**Search over share of Sn replaced by Ge for a chosen lattice parameter c of CdSnAs2 (I-42d)**

For CdSnAs2 (I-42d), the share of Sn replaced by Ge that gives a lattice parameter c of 11.637 Å, within 0.030 Å, is sought with PBEsol calculations in GPAW 26.7.0. Only the settings 0, 25, 50, 75 and 100 % are available for runs.

A first calculation at 0 % yields 11.966 Å. The first run used the extreme setting and gave a value that is too high, so only settings on one side remain. The next is 50 %, which gives 11.647 Å. That is close enough to 11.637 Å, within tolerance, so no further run is made.